This page follows a search among 10 crystals of space group P2_12_12_1 for a band gap of 0.988 eV, within 0.100 eV. Each candidate gets its own PBE calculation in VASP. The following table gives the mean atomic mass, known in advance, for each candidate.

```
candidate  mean atomic mass (u)
Cs2Se5                    94.38
TeO2                      53.20
AlH3Se3                   38.13
AlH3O3                    11.14
PdAsBr                    87.08
PdPBr                     72.43
Ag2Se                     98.24
K2Se5                     67.58
Rb2Se5                    80.83
Cu3BiS3                   70.83
```

Earlier results for crystals of space group P2_12_12_1 show that those with a higher mean atomic mass mostly have a smaller band gap. We use this to guide the choice.

First comes TeO2, with a result of 2.893 eV. The result is too high. Next comes Rb2Se5, whose mean atomic mass is higher at 80.83 u, and it yields 1.054 eV. So this crystal is the one we look for, found after two runs.